**Y5Mo2O12 (C2/m): setting the density with the strain along [100] under uniaxial stress**

We want to find the strain along [100] under uniaxial stress at which Y5Mo2O12 (C2/m) has a density of 5.33 g/cm³, give or take 0.01 g/cm³. To find it, we run SevenNet-0 calculations in SevenNet 0.13.0. The available settings are limited to -1.5, 0, +1.5 and +3 %.

The first calculation is done at +3 %. It comes out at 5.25 g/cm³. Our current value is too low, and stretching a crystal usually lowers its density. The search therefore moves to +1.5 %, which gives 5.28 g/cm³. A linear estimate from the last two runs points to about −1.0 %. The nearest setting we can use is −1.5 %, and it gives 5.33 g/cm³. The result is close enough to the target, so we are done after three runs.